The aim of this search is the biaxial strain in the (11-20) plane that brings the minimum direct gap of GaN (wurtzite) to 3.36 eV within 0.01 eV. All runs use G0W0@PBE in VASP. I did not relax the structures in this step. They come from an earlier relaxation with PBEsol. I can only run calculations at the following settings: -3.6, -2.4, -1.2 and 0 %.

At −2.4 % I get 3.28 eV.

This is too low. One run does not tell me which direction to go, so I made a second run at −3.6 %, which gives 3.36 eV. This result lies within the tolerance, and I ended the search at this point.